Selecting among crystals that contain zinc by their bulk modulus

Among 15 crystals that contain zinc, we look for one with a bulk modulus of 68.2 GPa, within 5.0 GPa, calculating the bulk modulus with r2SCAN in the unnamed code for one candidate at a time.

Earlier calculations give the mean nearest-neighbour distance for every candidate, as summarised in the following table.

```
candidate            mean nearest-neighbour distance (Å)
ZnCd3O4 (Pm-3m)                                   2.3106
ZnGeSb2 (I-42d)                                   2.6370
ZnHg3Se4 (P-43m)                                  2.5478
ZnTe (R3m)                                        2.6460
MgZn2O3 (P3m1)                                    1.9703
Zn4Hg2Te3Se3 (P3m1)                               2.5520
Zn2SeO (P-4m2)                                    2.1744
La2MnZnO6 (R-3)                                   2.0182
Mg7ZnSe8 (Cmmm)                                   2.7083
ZnGa2O4 (spinel)                                  1.9760
LaZnSbO (P4/nmm)                                  2.5621
ZnHgS2 (P4/mmm)                                   2.6398
LaZnSbSe (P4/nmm)                                 2.8510
MgZnO2 (R-3m)                                     2.1089
Zn2AuPd (Heusler)                                 2.6741
```

We are guided by earlier results for crystals that contain zinc, in which a larger mean nearest-neighbour distance mostly came with a lower bulk modulus.

Calculating ZnCd3O4 first, we find a bulk modulus of 156.3 GPa. The value lies above the target, so we move to Mg7ZnSe8, whose larger mean nearest-neighbour distance of 2.7083 Å should help. It gives 67.8 GPa. That result lies within the tolerance, which makes this crystal the one sought. The search took two runs in total.